Among 8 crystals that contain scandium, we look for one with a Young's modulus of 62.2 GPa ± 8.0 GPa. Candidates are calculated one by one with LDA in CP2K 2026.2. Each candidate's formation energy is already available from earlier calculations, as shown here.

```
candidate  structure  formation energy (eV/atom)
YScN2         P4/mmm                      -2.196
ScAlO3           R3c                      -3.629
ScAlIn2O6      P-6m2                      -2.668
CaScSiH        P-6m2                      -0.531
ScSbSe3          R3m                      -0.979
ScN         P6_3/mmc                      -2.255
ScAlAs2         P3m1                      -0.622
Sc2Ge2Se5      P-3m1                      -1.034
```

The choice follows a trend from earlier results for crystals that contain scandium: where the formation energy is higher, the Young's modulus is mostly lower.

ScAlO3 is calculated first and gives 276.5 GPa. The result lies above the target. A crystal with a higher formation energy comes next, ScSbSe3 (-0.979 eV/atom), and gives 67.6 GPa. With this result, the crystal fits the target of 62.2 GPa, and no further candidates are needed. The search took two runs.